We require a crystal, from 12 crystals that contain oxygen, whose shear modulus is 20.56 GPa (tolerance 3.00 GPa). Each candidate is calculated in turn with SevenNet at the SevenNet-l3i5 level. Previous calculations provide the formation energy for each candidate, as follows.

```
candidate       structure  formation energy (eV/atom)
Zn2GaIn3O8             Cm                       -1.56
TiC2O6                 C2                       -1.60
Si3SnO8              Immm                       -2.24
HfSnO4               C2/m                       -2.55
La3ScO              Pm-3m                       -1.15
GeSb2O6                R3                       -1.20
Mg4ZnCd2O7             Cm                       -1.96
Na2TaNbO6              R3                       -2.53
Ba2ZrTiO6           Fm-3m                       -3.16
Li4Ta3NbGe4O20         Pm                       -2.29
MgZn4CdO6              Cm                       -1.55
SnPbTeO2             I4mm                       -0.92
```

For crystals that contain oxygen, previous results indicate that the shear modulus is mostly lower where the formation energy is higher. The choice of the next candidate follows this trend.

Si3SnO8 was calculated first and gives 136.05 GPa. The value exceeds the target. We therefore moved to SnPbTeO2, whose formation energy is higher at -0.92 eV/atom, and obtained 16.11 GPa. The last two results, joined by a straight line, point to a formation energy of about -0.97 eV/atom. La3ScO, with -1.15 eV/atom, is the closest remaining candidate and gives 19.20 GPa. This is the crystal sought, and the search ends after three runs.